We look for a minimum direct gap of 0.66 eV, to within 0.08 eV, among 8 crystals of three elements, calculating the candidates one by one with revPBE in PySCF. Before these calculations, the structures were relaxed with a different method, PBEsol.

The table below lists the known mean atomic mass of each candidate.

| candidate | structure | mean atomic mass (u) |
|---|---|---|
| CaHfO3 | cubic perovskite | 53.31 |
| Al2GaSb3 | P3m1 | 81.49 |
| LuAl3N4 | P3m1 | 38.99 |
| Al2GaP3 | P3m1 | 36.10 |
| GeSiC2 | P-4m2 | 31.18 |
| K2PdC2 | P-3m1 | 41.73 |
| ScAl3N4 | P3m1 | 22.74 |
| Al2GaAs3 | P3m1 | 58.08 |

For crystals of three elements, earlier results suggest that the minimum direct gap is mostly smaller where the mean atomic mass is higher. We let this guide the search. Starting with Al2GaAs3, we get 1.18 eV. Too high, so we move to a higher mean atomic mass and try Al2GaSb3 (81.49 u). Its result is 0.62 eV. So this is the crystal in question, and no further candidates need to be checked.